We seek, among 12 films with (0001) faces, one whose electron affinity is 1.7 eV within 0.1 eV, calculating the electron affinity of one candidate at a time with HSE06@PBE in GPAW. The crystal structures were relaxed beforehand with PBE.

The band gap of each candidate is known from earlier calculations:

```
candidate	crystal structure	film	band gap (eV)
Ge15P2N18(0001)	–	8 Å, P at the surface	2.09
MgO(0001)	–	11 Å, Mg at the surface	4.88
Si15P2N18(0001)	–	7 Å, P at the surface	2.76
In2S3(0001)	R-3c	6.0 Å	2.13
Si15As2N18(0001)	–	7 Å, As at the surface	1.90
Rh4Ir2S9(0001)	–	8 Å, Ir at the surface	0.54
Rh2S3(0001)	–	8 Å, Rh at the surface	0.65
ZnSnO3(0001)	R-3	9.5 Å	3.58
Al2GaBiO6(0001)	–	9 Å, Bi at the surface	4.73
LiTaO3(0001)	R-3	19.3 Å	6.29
Si3N4(0001)	–	7 Å, N at the surface	3.26
SrMgCdP2(0001)	–	15 Å, Mg at the surface	1.82
```

In earlier results for films with (0001) faces, the electron affinity is mostly smaller where the band gap is larger. This is used to select among the candidates.

For Ge15P2N18(0001), the first candidate, the electron affinity is 4.5 eV. Too high, so a crystal with a larger band gap is next: MgO(0001), with band gap 4.88 eV. It gives 2.0 eV. Too high. Next candidate, larger in band gap: LiTaO3(0001) (6.29 eV), with 1.7 eV. This crystal is the one sought, and the search ends.